At which pressure does LuNbO4 (P-4m2) have a lattice parameter a of 3.4851 Å, within 0.0040 Å? We answer this question with r2SCAN calculations in VASP 6.6.1. Our runs are limited to the settings 0, 5, 10 and 20 GPa.

We begin with a run at 0 GPa, which gives 3.5615 Å. So far the result is too high. We know that pressure usually shortens the lattice parameters. This points to 10 GPa, which yields 3.5191 Å. We fit a straight line to the last two runs and find the target at roughly 18.0 GPa. Running at 20 GPa, the nearest available setting, gives 3.4824 Å. This meets the target of 3.4851 Å within the tolerance, and the search finishes after three runs.